Calculations with r2SCAN in the unnamed code are used, one candidate at a time, to find which of 11 crystals that contain sodium reaches a formation energy of -0.43 eV/atom, allowing 0.09 eV/atom. Values of the volume per atom from earlier calculations are available for all candidates and are shown below.

| candidate | structure | volume per atom (Å³) |
|---|---|---|
| Na4HgP2 | R-3m | 26.101 |
| NaZr2BiO6 | R3 | 13.660 |
| Na3Y2ScO6 | C2/m | 13.073 |
| NaW2S4 | P2/m | 19.357 |
| NaEuInHg | P4/nmm | 27.385 |
| Na3W4O12 | Im-3m | 12.054 |
| NaLaPb2O6 | P4/mmm | 14.924 |
| Na2F | CdI2 type | 19.314 |
| NaMoSO | R3m | 13.635 |
| NaBiS2 | I4_1/amd | 23.395 |
| NaLiTe | P4/nmm | 25.010 |

The choice is guided by earlier results for crystals that contain sodium, in which the volume per atom and the formation energy mostly rise together.

The first candidate is NaW2S4, with a calculated formation energy of -0.73 eV/atom. The value is too low, which points to a larger volume per atom. The next choice, NaBiS2 at 23.395 Å³, yields -0.87 eV/atom. For NaBiS2 the result departed from the target against expectation, showing that the volume per atom is only part of the picture. The search carries on from here. To bring the result up, a crystal with a larger volume per atom is needed, and Na4HgP2, with a volume per atom of 26.101 Å³, gives -0.47 eV/atom. This result lies within the tolerance, and the crystal is the one sought.